**Setting the mean nearest-neighbour distance of InCuAg2 (P3m1) through the shear strain between [11-20] and [0001]**

Take InCuAg2 (P3m1). We change its shear strain between [11-20] and [0001] until the mean nearest-neighbour distance is 2.698 Å, within 0.004 Å. The calculations are PET-OMat-S, done in UPET 0.3.1. Nothing between the listed points is computed. The available settings are 0, +2.25, +4.5 and +6.75 %.

The search begins at 0 %, which gives 2.751 Å.

With the extreme setting yielding an excessive value in the first run, the remaining candidates all lie on a single side. The subsequent calculation at +4.5 % returns 2.709 Å.

Right direction, too small a step. We push on to +6.75 %. The result is 2.690 Å.

We have bracketed 2.698 Å between +4.5 % and +6.75 %. There is no setting between these two. Neither result is close enough. The best we have is +6.75 %, at 2.690 Å. Interpolating linearly, the target would sit at about +5.8 %.